### Exercise: tuning the band gap of BaZrO3 (cubic perovskite) through the strain along [111] under uniaxial stress

We want the strain along [111] under uniaxial stress at which BaZrO3 (cubic perovskite) has a band gap of 3.05 eV. A deviation of up to 0.01 eV is acceptable. The calculations use LDA in VASP 6.6.1. Only the settings 0, +0.8, +1.6 and +2.4 % are available for the calculations.

At 0 %, the calculation gives 3.12 eV. The first setting lies at the end of the range. Its value is too high. So the search continues on the one side that is left, with +1.6 %. This gives 3.03 eV. The target is enclosed by the runs at 0 % and +1.6 %. A run at +0.8 %, inside this range, gives 3.08 eV. The results for +0.8 % and +1.6 % lie on either side of 3.05 eV. These two settings are neighbours. Neither is within the tolerance. We therefore keep +1.6 %, whose result is 3.03 eV. The target would be reached at about +1.28 % on a straight line between them.